For BaIBr (half-Heusler), the density depends on the pressure. The aim is to find the setting that gives 5.051 g/cm³ within a tolerance of 0.050 g/cm³, and PBEsol calculations in CP2K 2026.2 are used for this. The settings at which a calculation may be performed are restricted to 0, 2, 4 and 8 GPa.

The search is begun at 0 GPa, where 4.437 g/cm³ is found.

It is known that pressure raises the density. With the current value too low, the setting is therefore moved to 2 GPa, and 4.763 g/cm³ is obtained.

If the last two points are joined by a straight line, the target is met at roughly 3.8 GPa. At 4 GPa, the nearest setting that can be used, the result is 5.030 g/cm³.

The target of 5.051 g/cm³ is thus met within the tolerance, and the search is complete after three runs.